Among 11 films with (110) faces that contain rhodium, which one has a net spin moment per atom of 2.223 μB, within 0.070 μB? I find out with PBEsol calculations in GPAW, one crystal at a time. For each candidate, the mean nearest-neighbour distance is known from earlier work, and I collect the values in the following table.

```
candidate       crystal structure                     film  mean nearest-neighbour distance (Å)
FePdRh2(110)                    –   8 Å, Fe at the surface                                2.579
FeRh(110)               CsCl type                    4.2 Å                                2.500
Ti5Al3Rh2(110)                  –  10 Å, Rh at the surface                                2.670
Fe2CoRh(110)              Heusler                    4.1 Å                                2.406
MnRh(110)               CsCl type                   10.6 Å                                2.546
Al2Fe3Rh5(110)                  –  10 Å, Al at the surface                                2.542
MnRh2Sn(110)              Heusler                    6.6 Å                                2.614
FeRh2(110)                      –   8 Å, Fe at the surface                                2.500
NiRh2(110)                      –   8 Å, Ni at the surface                                2.479
Zr2Fe3Rh5(110)                  –  10 Å, Zr at the surface                                2.569
In2Fe3Rh5(110)                  –  10 Å, In at the surface                                2.549
```

To pick candidates, I rely on what earlier results show for films with (110) faces that contain rhodium: those with a larger mean nearest-neighbour distance mostly have a smaller net spin moment per atom.

I start with Ti5Al3Rh2(110). The calculation gives 0.261 μB. Since the value is too low, I move to NiRh2(110), whose mean nearest-neighbour distance is smaller at 2.479 Å. The result is 0.399 μB. This is too low, so I take a crystal with a smaller mean nearest-neighbour distance next: Fe2CoRh(110), whose mean nearest-neighbour distance is 2.406 Å. It gives 2.177 μB. This is the crystal I was after, which ends the search.